The minimum direct gap of BaSrZrHfO6 (P4/nmm) depends on the shear strain between [001] and [110]. We look for the shear strain between [001] and [110] that gives 5.931 eV, within 0.010 eV. For this we run PBE0@PBE calculations in GPAW. Structure relaxation was done separately, with PBEsol. The calculations can be done only at 0, +1.5, +3 and +4.5 %.

We start at +4.5 %. The result is 5.780 eV.

The first run was made at an extreme setting. Its result was too low. That leaves only the settings on one side. The next choice is +1.5 %, which gives 5.924 eV.

This value is close enough to the target. No further runs are needed.